Steering Sn (diamond) towards a target bulk modulus through the pressure

Calculations with PBEsol, run in VASP, are used to find the pressure that brings the bulk modulus of Sn (diamond) to 51.0 GPa, allowing 1.0 GPa either way. Only certain settings are open to the calculations here, namely 0, 2, 4 and 6 GPa.

Starting at 0 GPa, we obtain 41.3 GPa. The search began at an extreme setting, and the result came out too low. That leaves settings on one side only. Trying 2 GPa next gives 51.2 GPa. That is within the tolerance, so the search stops here. If we interpolate between the runs, the setting for exactly 51.0 GPa is about 1.96 GPa.